**Determination of the strain along [001] under uniaxial stress at which LiVO3 (C2/c) attains a prescribed volume per atom**

Runs at different values of the strain along [001] under uniaxial stress were performed with PBEsol in Quantum ESPRESSO in order to bring the volume per atom of LiVO3 (C2/c) to 11.404 Å³, within 0.010 Å³. Runs are possible at -3, -1.5, 0, +1.5 and +3 % only, and no other settings were considered.

At −1.5 %, a value of 11.468 Å³ is obtained. It is known that stretching a crystal usually gives it more volume. With the value so far too high, −3 % was therefore calculated next, giving 11.399 Å³. The result therefore agrees with the target of 11.404 Å³ within the tolerance, so no further runs were made. In total, two runs were required.